The search concerned MnO2 (Pnma): at which biaxial strain in the (100) plane would its effective electron mass be 1.647 mₑ, within 0.005 mₑ? It was carried out with PBEsol in VASP 6.6.1. Calculations could be performed at 0, +0.75, +1.5 and +2.25 %, and at these settings alone.

A first run was made at 0 %. It gave 1.585 mₑ.
The opening run sat at the limit of the available settings and fell short of the target. With every remaining setting lying on one side, +0.75 % followed and gave 1.611 mₑ.
A linear estimate from the last two runs placed the target near +1.79 %. The run was made at the nearest available setting, +1.5 %, and gave 1.645 mₑ.
Since the value was within the tolerance, the search concluded, having required three runs in all.

For reference, every run of this search is collected below in chronological order.

```
strain (%)  electron mass (mₑ)
0                        1.585
0.75                     1.611
1.5                      1.645
```